Adjusting the share of Te replaced by Se to obtain a chosen volume per atom for GeSn2Te4 (C2/m)

In this section I look for the share of Te replaced by Se that brings the volume per atom of GeSn2Te4 (C2/m) to 27.380 Å³, within 0.300 Å³, with calculations done in the unnamed plane-wave code at the r2SCAN level. Only the settings 0, 25, 50, 75 and 100 % were available for the runs.

I started with a run at 50 %, which gives 28.342 Å³. Since the value is too high and a single run cannot tell which direction to move in, a second run at 75 % was needed, and it gives 27.296 Å³. This value is sufficiently close to the target, and so no further runs were needed.